We look for the biaxial strain in the (0001) plane that brings the mean nearest-neighbour distance of Cd7HgTe2S6 (P3m1) to 2.594 Å (tolerance 0.001 Å), calculating with MACE-MPA-0+D3(BJ) in MACE. The choice is limited to -1, 0, +1 and +2 %. Settings in between can't be run.

The first run, at 0 %, gives 2.579 Å.

We are too low at the moment. Since stretching a crystal usually moves its atoms apart, +2 % is the sensible next step. It comes out at 2.594 Å. That matches 2.594 Å within the tolerance, so no more runs are needed.